## Search among crystals that contain molybdenum for a prescribed elastic constant C33

The search covers 11 crystals that contain molybdenum, with the aim of finding an elastic constant C33 of 320 GPa (tolerance 20 GPa). Candidates were calculated one after another with PET-OMAD-S in UPET 0.3.1.

The volume per atom of each candidate, taken from earlier calculations, is listed below.

```
candidate	volume per atom (Å³)
WMo5N6 (P-3m1)	9.81
ZrMoN2 (P4/mmm)	10.74
HfMoN2 (P-3m1)	10.72
SrMoS4 (I4_1/a)	24.82
TiMoN2 (P4/mmm)	9.57
HfMoSi (P3m1)	17.37
Nb3WMo3 (R3m)	16.75
CuRuMo2 (P4mm)	13.94
TaNbMoP3 (P-6)	15.01
WMo (P4/nmm)	15.52
TaWMoN3 (P-6m2)	10.22
```

Among crystals that contain molybdenum, a larger volume per atom has mostly gone with a lower elastic constant C33 in earlier results, and the selection was made accordingly. The search starts with TiMoN2, which gives 611 GPa. This is above the target, so a crystal with a larger volume per atom was chosen next: Nb3WMo3, whose volume per atom is 16.75 Å³. It gives 364 GPa. From a straight line through the previous two results, the target corresponds to a volume per atom of about 18.03 Å³. HfMoSi, at 17.37 Å³, is nearest among those left. Its result is 212 GPa. The search was stopped after three runs. According to the results so far and the rule used to select candidates, the sought crystal should have a volume per atom in the range 16.75 Å³ to 17.37 Å³. No untried candidate lies in this range, and the closest value obtained was 364 GPa, for Nb3WMo3.